Calculations with PBE in GPAW were used to find the strain along [111] under uniaxial stress giving Si7Ge (P-43m) a uniaxial stress of 3.5 GPa, within 0.3 GPa. Runs were possible only at the following settings: -2, -1, +1 and +2 %.

A first run at -1 % gave -1.7 GPa. The next setting, +1 %, was chosen on the side indicated by the fact that more stretching needs more tensile stress, as the value so far was too low. It gave 1.7 GPa. A straight line through the last two runs reached the target at about +2.1 %. The nearest setting available, +2 %, gave 3.3 GPa. This was within the tolerance, and the search ended after three runs.